Using SIESTA 5.4.2 with WC, I searched for the biaxial strain in the (110) plane at which the minimum direct gap of ZnTe (zinc blende) comes to 1.171 eV, within 0.010 eV. The runs are limited to the following settings: 0, +0.5, +1 and +1.5 %.

Run 1 at 0 % comes out at 1.241 eV. The value from the first run is too high, and that run used the end setting of the range. So the only settings worth trying are on the opposite side. With +1 % the result is 1.110 eV. The last two runs, joined by a straight line, hit the target at roughly +0.53 %. +0.5 % is the nearest setting I can use, and it gives 1.177 eV. This one is inside the tolerance, and the search ends with three runs.